At which biaxial strain in the (001) plane does the mean nearest-neighbour distance of Si3Sn5 (P1) come to 2.5474 Å, to within 0.0007 Å? We answer this question with PBEsol calculations in VASP. Only the settings -2.4, -1.6, -0.8 and 0 % may be used for runs. Intermediate values are not accessible.

The calculation at 0 %, our starting point, gives 2.5526 Å. As the value found so far is too high and stretching a crystal usually moves its atoms apart, the search continues with −1.6 %. The result at this setting is 2.5429 Å.

From a linear estimate based on the last two runs, the target should be reached at about −0.86 %. The run at −0.8 %, the nearest possible setting, gives 2.5476 Å. This lies within the tolerance of the target, and the search ends here after three runs.